Target: a longitudinal speed of sound of 10.681 km/s, give or take 0.080 km/s. Candidates: 9 crystals that contain germanium. Method: PET-OMat-S in UPET, one crystal per run. The mean atomic mass of every candidate is already known:

| candidate | structure | mean atomic mass (u) |
|---|---|---|
| Si4GeC5 | R3m | 24.5 |
| NiPdSiGe | Pmc2_1 | 66.5 |
| Ni3RuSi3Ge | Pm | 54.3 |
| Si3GeSn2 | Imm2 | 65.7 |
| CoGe | CsCl type | 65.8 |
| Ta2Co4Si3Ge | Amm2 | 75.5 |
| HfTaSiGe | P2_1/m | 115.0 |
| Pd3PtSi2Ge2 | Cmc2_1 | 89.5 |
| Ge2PbTe2Se | Cm | 114.4 |

Earlier results for crystals that contain germanium show that those with a higher mean atomic mass mostly have a lower longitudinal speed of sound. That guides the choice here. First candidate: Ge2PbTe2Se. Its longitudinal speed of sound comes out at 2.809 km/s. Since that is too low, we pick a crystal with a lower mean atomic mass, namely Si4GeC5 at 24.5 u. It gives 10.704 km/s. So Si4GeC5 is the answer, with 10.704 km/s. We needed two runs.